# Dependence of the lattice parameter c of Ti2N (I4_1/amd) on share of Ti replaced by V

At what share of Ti replaced by V does the lattice parameter c of Ti2N (I4_1/amd) equal 8.85 Å to within 0.01 Å? This is determined by r2SCAN calculations in the unnamed plane-wave code. Calculations are available only at the following settings: 0, 5, 12.5 and 25 %.

Starting at 5 %, the result is 8.81 Å. This is too low. A single run does not show the direction of change, so a second run is made at 25 %, giving 8.64 Å. Assuming a straight line through the last two results, the target lies near 0.3 %. The run is made at the closest available setting, 0 %, and gives 8.85 Å. The result lies within the tolerance, so the search ends here.